# Zn2SiSnO6 (R3): adjusting the biaxial strain in the (0001) plane to obtain a set density

The question was at which biaxial strain in the (0001) plane Zn2SiSnO6 (R3) would have a density of 5.969 g/cm³, to within 0.020 g/cm³. Calculations with PET-MAD-S 1.6 in UPET were used to answer it. Because runs were possible at -1.2, 0, +1.2 and +2.4 % only, the search was restricted to this set of settings.

I started at 0 %, which gave 6.122 g/cm³.
At this point the value was too high. From physics, stretching a crystal usually lowers its density. Following this, +1.2 % was run next and gave 6.022 g/cm³.
From a straight line through the two most recent runs, the target lay at about +1.8 %. The next run was made at +2.4 %, the nearest available setting, and gave 5.922 g/cm³.
The search stopped with no setting inside the tolerance. Between the neighbouring settings +1.2 % and +2.4 % the result passed 5.969 g/cm³, but neither point was near enough. The closest was +2.4 %, which gave 5.922 g/cm³. Drawing a straight line between the two results gave roughly +1.8 % for the target.